Here the task is to find, among 10 crystals that contain indium, a crystal with a density of 14.790 g/cm³, within 0.400 g/cm³. The density is calculated in VASP with mBEEF, candidate by candidate. The following table gives the known mean atomic mass of every candidate.

<table>
<tr><th>candidate</th><th>structure</th><th>mean atomic mass (u)</th></tr>
<tr><td>InAgO2</td><td>R-3m</td><td>63.67</td></tr>
<tr><td>Al2In4Sb5P</td><td>P3m1</td><td>96.08</td></tr>
<tr><td>In2Au2Pd</td><td>P-3m1</td><td>146.00</td></tr>
<tr><td>KInSe2</td><td>R-3m</td><td>77.97</td></tr>
<tr><td>LaYIn2O6</td><td>P4/mmm</td><td>55.35</td></tr>
<tr><td>InAu6Sb</td><td>Pmm2</td><td>177.30</td></tr>
<tr><td>InAu2</td><td>I4/mmm</td><td>169.59</td></tr>
<tr><td>InAuSe2</td><td>R-3m</td><td>117.43</td></tr>
<tr><td>InBN2</td><td>P-4m2</td><td>38.41</td></tr>
<tr><td>ScAlIn2N4</td><td>P2/m</td><td>44.70</td></tr>
</table>

For crystals that contain indium, previous results indicate that the density is mostly higher where the mean atomic mass is higher. The search uses this to select candidates.

For InBN2, the first candidate, the calculated density is 6.403 g/cm³.

This is too low, so a crystal with a higher mean atomic mass comes next: In2Au2Pd, with a mean atomic mass of 146.00 u. It gives 12.067 g/cm³.

To raise the value, a crystal with a higher mean atomic mass is needed. InAu6Sb, with 177.30 u, gives 15.958 g/cm³.

A linear estimate from the last two results places the target near a mean atomic mass of 167.90 u. The closest remaining candidate is InAu2, at 169.59 u, which yields 14.941 g/cm³.

The value matches 14.790 g/cm³ within the tolerance, so this is the crystal sought.